# Data on Al3In2N5 (R3m): minimum direct gap versus biaxial strain in the (0001) plane

At which biaxial strain in the (0001) plane does the minimum direct gap of Al3In2N5 (R3m) come to 1.855 eV, within 0.007 eV? The question was answered with mBJ calculations carried out in VASP. Each structure entered these calculations after a prior relaxation with PBEsol. Runs are available at -1, 0, +1 and +2 % and at no other settings, which means the setting in question can only be one of these.

Starting at -1 %, the calculation gives 1.753 eV. With the first run placed at an extreme setting and its result too low, the remaining choices all lay on one side of it. The search therefore continued with 0 %, and the result there was 1.813 eV.

A linear estimate from the last two results places the target near +0.7 %. The closest setting available is +1 %, where the value is 1.858 eV. Since the value is within the tolerance, the search ends at this run, having used three runs in total.